Calculations with SevenNet-l3i5 in SevenNet search 12 crystals that contain silicon for a maximum zone-centre phonon frequency without LO shift of 563.1 cm⁻¹, within 30.0 cm⁻¹. One candidate is calculated at a time.

The following table shows the mean nearest-neighbour distance for each candidate, taken from earlier calculations.

```
candidate           mean nearest-neighbour distance (Å)
Si5Ge6Sn (Cm)                                      2.44
LiSiBSe4 (I-4)                                     2.20
Si3Pb4C (P3m1)                                     2.51
LaNbSi2O8 (I-4m2)                                  1.75
SiSn2Pb (R3m)                                      2.71
SiGe3Sn2 (Cm)                                      2.51
PtIrSiGe (Pm)                                      2.46
ZrHfW2Si2 (P-62m)                                  2.62
TiSiPb2O6 (P4/mmm)                                 2.04
ZrSi5N8 (Pm)                                       1.76
Zr4CoPt3Si4 (Pm)                                   2.55
SiCO4 (Cc)                                         1.42
```

In crystals that contain silicon, the mean nearest-neighbour distance and the maximum zone-centre phonon frequency without LO shift mostly move in opposite directions, as earlier results show. Those with a larger mean nearest-neighbour distance thus tend to have a lower maximum zone-centre phonon frequency without LO shift. This guided the search.

The search starts with PtIrSiGe. The result is 362.2 cm⁻¹.

This is too low. A crystal with a smaller mean nearest-neighbour distance is next. This is LiSiBSe4, with a mean nearest-neighbour distance of 2.20 Å. It gives 585.0 cm⁻¹.

The value for LiSiBSe4 is 585.0 cm⁻¹, which meets the target of 563.1 cm⁻¹. Two runs were needed.